# Zn2Ge2AsP3 (C2): the pressure required for a given lattice parameter b

The question was at which pressure the lattice parameter b of Zn2Ge2AsP3 (C2) reaches 5.5140 Å, within 0.0060 Å. It was answered by calculations with MACE-MPA-0 in MACE. No runs can be made at settings other than 0, 1.5, 3, 4.5 and 6 GPa.

First, a run at 0 GPa was made, giving 5.5799 Å. Because the result so far was too high and pressure usually shortens the lattice parameters, 1.5 GPa was chosen next. It gave 5.5451 Å. A linear estimate from the last two runs puts the target at about 2.8 GPa, so the nearest setting available, 3 GPa, was used next. It gave 5.5141 Å. This agrees with the target of 5.5140 Å within the tolerance. In total, three runs were made.